Which biaxial strain in the (110) plane brings OsO2 (rutile) to the wanted volume per atom?

We look for the biaxial strain in the (110) plane at which the volume per atom of OsO2 (rutile) reaches 10.37 Å³, within 0.03 Å³, and answer this with r2SCAN calculations in the unnamed plane-wave code. At present the workflow accepts just the settings -4.5, -3, -1.5 and 0 %.

The first result is 10.62 Å³, at 0 %.

The current value is too high, and stretching a crystal usually gives it more volume. The next run therefore uses -1.5 % and returns 10.38 Å³.

The value is close enough to 10.37 Å³, so no further runs follow.